**Sb4Te5S (Pm): finding the strain along [001] under uniaxial stress that gives a chosen uniaxial stress**

The aim here is to find the strain along [001] under uniaxial stress that gives Sb4Te5S (Pm) a uniaxial stress of 0.42 GPa, within 0.10 GPa. I ran the calculations with PBE+D3(BJ) in VASP. Runs can be done at -3, -1.5, +1.5 and +3 % and at no other setting.

I began with a run at -3 % and got -1.09 GPa. The value so far is too low. Since more stretching needs more tensile stress, I moved to -1.5 %, which gave -0.53 GPa. Following a straight line through the last two runs leads to about +1.0 %. The nearest available setting, +1.5 %, gave 0.48 GPa. Since this lies within the tolerance, no further runs were needed. The search took three runs in total.